At which thickness of a film with (11-20) faces does the surface energy of NbMoN2 (P-6m2) reach 2.02 J/m², within 0.01 J/m²? This is answered with PBEsol calculations in Quantum ESPRESSO. The accessible settings are limited to 4.4, 5.9, 7.3 and 8.8 Å, and no intermediate values can be run.

At 4.4 Å, the first run gives 2.18 J/m².

With the first run at the end of the available range and its result too high, all remaining candidates lie on one side. 7.3 Å is tried next and gives 2.02 J/m².

The search is complete, since this value is within the tolerance.